The question for AlCu2Ag2 (Immm) is which biaxial strain in the (100) plane gives a mean nearest-neighbour distance of 2.6179 Å within 0.0030 Å. Runs with r2SCAN in VASP settle it. The available runs cover -2.4, -1.2, 0, +1.2 and +2.4 % and no other settings.

Starting from +2.4 %, the calculation returns 2.6718 Å. The current result is too high, and stretching a crystal usually moves its atoms apart. The search accordingly continues with +1.2 % and obtains 2.6606 Å. From the last two runs, a linear estimate gives -3.4 %. At -2.4 %, the closest available setting, the result is 2.6196 Å. This is within the tolerance, so the search stops here.

All runs so far are collected below in the order they were carried out.

```
strain (%)	mean nearest-neighbour distance (Å)
2.4	2.6718
1.2	2.6606
-2.4	2.6196
```